For ZrVNi4 (C2/m), we searched for the thickness of a film with (100) faces at which the work function equals 5.017 eV to within 0.005 eV, using LDA as implemented in CP2K 2026.2. All structures were taken from an earlier relaxation with PBEsol. Runs could be performed only at 3.9, 7.8, 11.7 and 15.5 Å.

Starting at 7.8 Å, we obtain 4.939 eV.

This falls short of the target. A second run, at 15.5 Å, is needed to see which way the value moves, and it gives 4.927 eV.

The last step took the value further from the target. Going the other way, to 3.9 Å, gives 5.018 eV.

This is within the tolerance of the target, and the search ends here.